### Si5SnC6 (R3): adjusting strain along [0001] under uniaxial stress to reach a prescribed density

Calculations with PET-OMAD-S, performed in UPET, are used to determine the strain along [0001] under uniaxial stress at which the density of Si5SnC6 (R3) equals 4.198 g/cm³ to within 0.005 g/cm³. Calculations are available only at the following settings: -3, -2, -1 and 0 %.

A first calculation is made at −2 % and returns 4.168 g/cm³. So far the value is too low. It is known that stretching a crystal usually lowers its density. The search therefore moves to −3 %, and the result is 4.199 g/cm³. This value satisfies the tolerance, and the search therefore ends.